A search among crystals that contain gallium for a given mean nearest-neighbour distance

The aim is to find, among 12 crystals that contain gallium, one whose mean nearest-neighbour distance is 2.2133 Å within 0.0200 Å. Candidates are done one at a time, with SevenNet-0 in SevenNet 0.13.0. For all candidates the mean atomic mass is known in advance.

```
candidate    structure  mean atomic mass (u)
Ga2SbP            Pmm2                    73
Al2Ga4As3P3         Cm                    54
AlGa3Sb2P2        Pmm2                    68
YScGa2O6        P2_1/c                    37
Ga2In4As5P          C2                    84
Lu2AlGaO6         C2/m                    54
Ga2SbN             R3m                    69
Sc6GaN7           C2/m                    31
GaNi2Bi         Pmn2_1                    99
LiGa2CuS4        I-42m                    42
AlGa4P4N            Cm                    44
Al4GaP5            I-4                    33
```

Earlier results on crystals that contain gallium give a trend. Where the mean atomic mass is higher, the mean nearest-neighbour distance is mostly larger. The choice of candidate follows it.

The first candidate is LiGa2CuS4. Its mean nearest-neighbour distance comes out at 2.3218 Å. That is too high. The next candidate has a lower mean atomic mass. It is Sc6GaN7, at 31 u, and it gives 2.2133 Å. This crystal matches the target. The search ends after two runs.